Finding the biaxial strain in the (0001) plane that gives GaFe3 (P6_3/mmc) a chosen volume per atom

For GaFe3 (P6_3/mmc), the task is to locate the biaxial strain in the (0001) plane that gives a volume per atom of 12.295 Å³, with a tolerance of 0.030 Å³. The runs are done with CHGNet 0.3.0 in the chgnet package. Runs exist for -1.5, 0, +1.5 and +3 % and for no other settings, so the question has to be answered on this grid.

At −1.5 %, the starting point, the result is 11.840 Å³.

As stretching a crystal usually gives it more volume, and the present value is too low, the search moves towards 0 %. With this setting we obtain 12.082 Å³.

From a straight line through the two latest points, the target should lie near +1.3 %. The closest setting available, +1.5 %, yields 12.276 Å³.

Since this lies within the tolerance, no further runs are needed. In total the search took three runs.